# Finding the biaxial strain in the (0001) plane that gives RbYb2TlSe2S2 (R3m) a chosen mean nearest-neighbour distance

At what biaxial strain in the (0001) plane does the mean nearest-neighbour distance of RbYb2TlSe2S2 (R3m) reach 2.8975 Å, within 0.0020 Å? We answer this with calculations using PET-OMat-S in UPET. Only the following settings are available for runs: -3.6, -2.4, -1.2 and 0 %.

The run at 0 % comes first and gives 2.9122 Å. Here stretching a crystal usually moves its atoms apart. With the value so far too high, that places the next run at -2.4 %, and the result there is 2.8853 Å. The linear estimate from the last two runs is about -1.3 %. The nearest setting we can use is -1.2 %, and it yields 2.8984 Å. This result is close enough to the target of 2.8975 Å, and we stop here after three runs.